Which thickness of a film with (11-20) faces gives ZnHgSeS (P3m1) an electron affinity of 4.25 eV, within 0.04 eV? This is found by calculation, with rSCAN in VASP 6.6.1. The structures used here were relaxed in advance at the PBEsol level. No setting other than 4, 6.1, 8.1 and 10.1 Å can be run.

Starting at 10.1 Å, the value comes out at 4.54 eV. The first run used the setting at one end of the range, and its value was too high. Only settings on one side remain, so 6.1 Å is next. It gives 4.25 eV. The result is within the tolerance. The search is complete after two runs.